Among 14 films that contain sulfur, one with an ionisation energy of 4.823 eV is sought, within 0.050 eV. The ionisation energy comes from PBE runs in Quantum ESPRESSO 7.5, one candidate after the other. Each candidate's band gap is already known from earlier calculations, as listed below.

```
candidate,crystal structure,film,band gap (eV)
CuSbS2(010),Pnma,3.8 Å,0.8
ScCuS2(11-20),P3m1,9.4 Å,1.1
Cd5Se2S3(11-20),R3m,6.4 Å,1.6
CuAgS(010),Cmcm,10.3 Å,0.5
Cd5Se4S(11-20),R3m,6.5 Å,1.5
GaCuS2(11-20),P3m1,5.7 Å,0.9
Zn4CdTeS4(11-20),R3m,4.0 Å,2.5
Pb5Se4S(100),Immm,4.4 Å,1.5
Zn3HgS4(010),Cm,7.9 Å,1.9
GeSnTeS(010),Cm,6.3 Å,0.5
ZnCd2Te2S(010),Cm,8.8 Å,1.6
Na4SnS4(001),P-42_1c,7.0 Å,2.1
Cd4HgS5(100),I-4m2,8.4 Å,1.3
CdZnS2(10-10),P6_3mc,6.9 Å,1.5
```

For films that contain sulfur, earlier results link a larger band gap to a higher ionisation energy in most cases, which helps pick the next candidate.

1. The search starts with Cd5Se4S(11-20), which gives 5.715 eV.
2. That is too high, so the next candidate has a smaller band gap: CuAgS(010), at 0.5 eV. It gives 4.809 eV.

This crystal meets the target of 4.823 eV, and the search ends after two runs.